Screening crystals that contain chlorine by density

Among 11 crystals that contain chlorine, which one reaches a density of 2.504 g/cm³, to within 0.100 g/cm³? Candidates are calculated one by one with PBE in VASP 6.6.1. For all candidates the mean atomic mass is known in advance:

| candidate | mean atomic mass (u) |
|---|---|
| DyClO (P4/nmm) | 71.32 |
| Na3BrCl2 (P-6m2) | 36.63 |
| Ti4HCl (P2/m) | 37.99 |
| K4NaAgCl6 (Cmmm) | 41.66 |
| GdCl3 (P6_3/m) | 65.90 |
| ZrBrCl (P4/nmm) | 68.86 |
| Sr2Bi2BrClO4 (Amm2) | 77.25 |
| CsAgCl2 (Cmcm) | 77.92 |
| MnNiCl4 (Cmmm) | 42.57 |
| CuBiCl4 (R-3m) | 69.05 |
| Tl3Br2Cl (P-6m2) | 134.73 |

Among crystals that contain chlorine, the mean atomic mass and the density have mostly risen together in earlier results: where the mean atomic mass is higher, the density is usually higher. The search uses this as a guide.

First candidate: CuBiCl4, with a density of 4.574 g/cm³. The result is above the target. I turn to a crystal with a lower mean atomic mass, Ti4HCl (37.99 u), which gives 4.395 g/cm³. Above target. The next choice is Na3BrCl2, with a lower mean atomic mass of 36.63 u, giving 2.451 g/cm³. The search is complete after three runs, since this crystal is the one that was looked for.